Calculations with PET-MAD-S 1.6+D3(BJ) in UPET 0.3.1 were used to determine at which strain along [001] under uniaxial stress the density of RuAsP (Pmn2_1) came to 7.52 g/cm³, within 0.01 g/cm³. Only the settings -2.25, -1.5, -0.75 and 0 % were available for the runs.

At -0.75 %, the first run gave 7.44 g/cm³.

At this stage the result was too low. It is known that stretching a crystal usually lowers its density, so the search moved to -2.25 %. There the value was 7.51 g/cm³. The search was therefore finished, having reached 7.52 g/cm³ within the tolerance.